One of 12 single layers is to be identified whose electron affinity comes to 3.84 eV, within 0.05 eV. The candidates are calculated in turn with MS2 in GPAW. The crystal structures had previously been relaxed with PBE+D3(BJ). From earlier calculations, the band gap of the candidates is as follows.

| candidate | band gap (eV) |
|---|---|
| PtS2 | 2.11 |
| PtSe2 | 1.48 |
| CuAgF4 | 0.19 |
| ZrSe2 | 0.65 |
| SnS2 | 1.97 |
| CdCl2 | 4.47 |
| MoSe2 | 1.55 |
| MoS2 | 1.77 |
| WS2 | 1.97 |
| HfS2 | 1.46 |
| Ga3Te2Se | 1.71 |
| InS | 2.21 |

The selection relies on a trend found earlier for single layers: a larger band gap mostly accompanies a smaller electron affinity.

PtS2 is calculated first and gives 4.49 eV.

Being above the target, the result points to a crystal with a larger band gap. For InS, with 2.21 eV, the calculation gives 4.39 eV.

Since the value is too high, the search moves to a larger band gap and takes CdCl2 (4.47 eV), which yields 3.80 eV.

Since this crystal matches the target of 3.84 eV, the search concludes with it.